Finding a crystal with a chosen effective electron mass among crystals of four elements

The task is to pick from 12 crystals of four elements the one whose effective electron mass comes within 0.020 mₑ of 0.331 mₑ. Calculations with RPBE in GPAW are run for one candidate at a time. The table below lists, for each candidate, the band gap obtained in earlier calculations.

```
candidate,structure,band gap (eV)
LaLuAl2O6,Fm-3m,3.31
Al2InSbP2,I-4m2,0.90
Zn3TeSeS,P3m1,0.41
LaAl2BiO6,Fm-3m,2.09
AlGaIn2O6,P-6m2,1.50
NaAgPdH4,I-4m2,0.41
LuYGaN3,Imm2,1.12
YScAl2O6,R32,3.99
AlGa2As2P,Imm2,0.97
Al2InSbAs2,I-4m2,0.52
Ba2TiSnO6,Fm-3m,2.50
Mg3SiGe2N6,P31m,0.31
```

To guide the choice, we use what earlier results for crystals of four elements show, namely that a larger band gap usually comes with a larger effective electron mass.

The first candidate is Al2InSbP2, and its effective electron mass comes out as 0.132 mₑ. We are below the target and therefore move to a larger band gap. For LuYGaN3, at 1.12 eV, we find 0.343 mₑ. This crystal is therefore the one we were looking for.